Among 8 crystals that contain silicon, we look for a mean nearest-neighbour distance of 2.481 Å within 0.030 Å, calculating one candidate after another with r2SCAN in the unnamed code.

For every candidate, the mean atomic mass is known beforehand and given below.

| candidate | mean atomic mass (u) |
|---|---|
| TiVSi2 (P4/mmm) | 39 |
| MnCoOsSi (F-43m) | 83 |
| Si2Ge3Sn (Cmc2_1) | 65 |
| Al2SiO5 (C2/c) | 20 |
| SiSn3O8 (C2/m) | 43 |
| LaNbSi2O8 (I-4m2) | 35 |
| Hf2TaNbSi4 (Pmmm) | 93 |
| Sr3MgSi8 (R32) | 43 |

For crystals that contain silicon, earlier results link a higher mean atomic mass to a larger mean nearest-neighbour distance in most cases. Candidates are picked with this in mind.

The first result, for Sr3MgSi8, is 2.617 Å. This is too high, so the next candidate has a lower mean atomic mass: TiVSi2, with 39 u. It gives 2.482 Å. TiVSi2 meets the target with 2.482 Å, after two runs.